At what biaxial strain in the (001) plane is the density of RbW2O6 (Fm-3m) equal to 8.033 g/cm³, within 0.040 g/cm³? We answer with PBEsol runs in GPAW. We may compute the crystal at -3, -1.5, 0, +1.5 and +3 % and at no other setting.

A first run at 0 % yields 7.801 g/cm³.

With the value too low and given that stretching a crystal usually lowers its density, the search moves to -1.5 %. Result: 8.005 g/cm³.

This matches 8.033 g/cm³ within the tolerance, which ends the search.